### Tuning the maximum zone-centre phonon frequency without LO shift of GaCuO2 (R-3m) by pressure

At which pressure does the maximum zone-centre phonon frequency without LO shift of GaCuO2 (R-3m) come to 695.7 cm⁻¹, within 5.0 cm⁻¹? The question is addressed by calculations with PET-OMAD-S, carried out in UPET 0.3.1. Runs can be carried out at 0, 5, 10, 15 and 20 GPa, and at no other settings.

A first calculation is made at 5 GPa and gives 723.0 cm⁻¹.

A second run at 0 GPa serves to find the direction, as the first value is too high. This run yields 696.3 cm⁻¹. With this value inside the tolerance, no further runs are needed.